## Tuning the density of AuCl3 (P2_1/c) by pressure

I sought the pressure at which the density of AuCl3 (P2_1/c) comes to 5.140 g/cm³ with a tolerance of 0.030 g/cm³, running rev-vdW-DF2 calculations in Quantum ESPRESSO at several settings. The available data are limited to the settings 0, 0.5, 1, 1.5 and 2 GPa.

I started the search at 0 GPa, where the value comes out as 4.780 g/cm³. The value so far is too low. Since pressure raises the density, I move to 0.5 GPa, which gives 4.958 g/cm³. From the last two runs, a linear estimate puts the target at roughly 1.01 GPa. At 1 GPa, the nearest available setting, the result is 5.130 g/cm³. This lies within the tolerance of the target, so I end the search here, after three runs.